Dependence of the change in volume per atom of NaHg (Cmcm) on pressure

For NaHg (Cmcm), the pressure is varied until the change in volume per atom lies within 0.400 % of -11.509 %. The change in volume per atom at each setting is calculated with PBEsol in Quantum ESPRESSO. Runs are available only at 1, 2, 3 and 4 GPa.

The first run, at 1 GPa, gives -5.031 %.

The starting run, at the edge of the range, returned a value above the target. This leaves settings on a single side. The run with 3 GPa follows and yields -11.449 %.

This meets the target of -11.509 % within the allowed deviation. No further runs are needed.